Screening crystals of space group C2/c for a chosen mean nearest-neighbour distance

The task: find which of 11 crystals of space group C2/c reaches a mean nearest-neighbour distance of 1.82 Å, within 0.03 Å, calculating one candidate at a time with PBE in CP2K. The mean atomic mass of each candidate is already known:

| candidate | mean atomic mass (u) |
|---|---|
| TiO2 | 26.62 |
| CuSbS2 | 62.36 |
| LiVO3 | 21.18 |
| K2SiO3 | 25.71 |
| AlCuW2O8 | 48.85 |
| ScCuW2O8 | 50.35 |
| AgSbS2 | 73.44 |
| HfTaMoC3 | 81.90 |
| CO2 | 14.67 |
| AlCuSi2O6 | 24.27 |
| PtP2 | 85.68 |

For crystals of space group C2/c, earlier results link a higher mean atomic mass to a larger mean nearest-neighbour distance in most cases, which guides the choice of candidate. The first candidate is PtP2, with a mean nearest-neighbour distance of 2.27 Å. This is more than the target, which points toward a lower mean atomic mass. ScCuW2O8, with 50.35 u, gives 1.89 Å. Through the last two results, a straight line meets the target near a mean atomic mass of 43.84 u. AlCuW2O8, with 48.85 u, is closest of those left and gives 1.88 Å. This is above the target. A candidate with a lower mean atomic mass should help, and TiO2 has one, at 26.62 u. Its result is 1.82 Å. This crystal is the one looked for, found after four runs.